**Search over biaxial strain in the (10-10) plane for a target density in InSe (R3m)**

We run VASP with rev-vdW-DF2 at several values of the biaxial strain in the (10-10) plane until the density of InSe (R3m) lies within 0.020 g/cm³ of 5.377 g/cm³. The setup permits runs at -2.4, -1.2, 0, +1.2 and +2.4 %. No intermediate or further settings enter the calculation.

We begin with a run at +2.4 %. It gives 5.202 g/cm³. The current value is too low. Since stretching a crystal usually lowers its density, the search moves to +1.2 %, which gives 5.295 g/cm³. A straight line through the last two runs reaches the target at about +0.1 %. The nearest available setting is 0 %, and it gives 5.388 g/cm³. With this result inside the tolerance around the target of 5.377 g/cm³, the search concludes after three runs.